We look among 11 crystals that contain chromium for one whose formation energy is -0.70 eV/atom, to within 0.02 eV/atom. Each candidate is calculated separately with PBE in VASP. The table lists the known mean atomic mass of each candidate.

```
candidate     structure  mean atomic mass (u)
SrCr2Ga3           Cmcm                    67
CrMo2B2          P4/mbm                    53
Ta4Cr3Pt5          Amm2                   155
CrMoO6             P4mm                    30
Cr3FeCoMoB4          Pm                    41
Hf5CrSb9           P4/n                   136
ErCrB4             Pbam                    44
Ba7Cr2Al2Ge9       Fmm2                    89
TbCrB2             Imma                    58
LuCr4Al8         I4/mmm                    46
Ti6CrSiC4         P-6m2                    35
```

For crystals that contain chromium, earlier results point one way: a higher mean atomic mass mostly comes with a higher formation energy. The choice of candidate follows this. The first crystal calculated is CrMo2B2. Result: -0.46 eV/atom. Too high. So next a crystal with a lower mean atomic mass: CrMoO6, whose mean atomic mass is 30 u. It gives -1.71 eV/atom. Linear estimate from the last two results: a mean atomic mass of about 49 u. The closest remaining candidate is LuCr4Al8 (46 u). Result: -0.21 eV/atom. A straight line through the last two results puts the target at a mean atomic mass of about 41 u. Of the candidates left, Cr3FeCoMoB4 comes nearest, at 41 u, and gives -0.40 eV/atom. Since that is too high, we pick a crystal with a lower mean atomic mass, namely Ti6CrSiC4 at 35 u. It gives -0.69 eV/atom. That matches the target of -0.70 eV/atom, so this crystal is the one, found after five runs.